Goal: find the biaxial strain in the (0001) plane that brings the in-plane stress of MgCdGeSnO6 (R3) to 10.7 GPa within 1.0 GPa, using PBEsol calculations in GPAW. For this check, calculations are possible at -3, -1.5, +1.5 and +3 % only, and I cannot add intermediate settings.

The first run, at -3 %, gives -11.9 GPa. The value so far is too low. Since more stretching needs more tensile stress, I moved to -1.5 %, which gave -5.7 GPa.

From the last two runs, a linear estimate points to about +2.5 %, so I chose +3 % as the nearest available setting. It gives 10.1 GPa. That meets the target within tolerance. I ended the search after three runs.